Calculations with MACE-MPA-0 in MACE 0.3.16 determine at which biaxial strain in the (11-20) plane the density of SrCe2PbO6 (R3) reaches 6.739 g/cm³ within 0.010 g/cm³. Computations were restricted to -3, -2, -1 and 0 %.

At 0 %, the first run yields 6.663 g/cm³. The result is too low. It is known that stretching a crystal usually lowers its density, which points to -1 %. The run at -1 % gives 6.735 g/cm³. This lies within tolerance, so the search stops after two runs.